The question is which of 10 films with (110) faces has an electron affinity of 4.02 eV, within 0.03 eV. The electron affinity is calculated with PW91 in PySCF, one candidate at a time. The crystal structures had been relaxed with PBEsol before these calculations. Previous calculations provide the band gap for all candidates, as follows:

\begin{tabular}{lrrr}
\hline
candidate & crystal structure & film & band gap (eV) \\
\hline
AgCl(110) & rock salt & 15.4 Å & 0.929 \\
HgTe(110) & zinc blende & 9.2 Å & 0.674 \\
HgS(110) & zinc blende & 12.5 Å & 0.517 \\
CdS(110) & zinc blende & 6.2 Å & 1.852 \\
Cd2SeS(110) & – & 9 Å, S at the surface & 1.463 \\
InTe(110) & C2/m & 8.3 Å & 0.405 \\
BN(110) & zinc blende & 3.8 Å & 0.554 \\
CdSe(110) & – & 9 Å, Se at the surface & 1.479 \\
SnSe2(110) & I-42d & 8.2 Å & 1.127 \\
AlP(110) & zinc blende & 9.7 Å & 1.026 \\
\hline
\end{tabular}

Earlier results for films with (110) faces point to a rule that holds for most of them: a larger band gap goes with a smaller electron affinity. The candidates were picked on that basis.

The search begins with BN(110), whose electron affinity is 5.81 eV. Since the value is too high, the next choice is CdS(110), whose band gap is larger at 1.852 eV. The result is 4.04 eV. This is the crystal I was looking for, so the search ends here.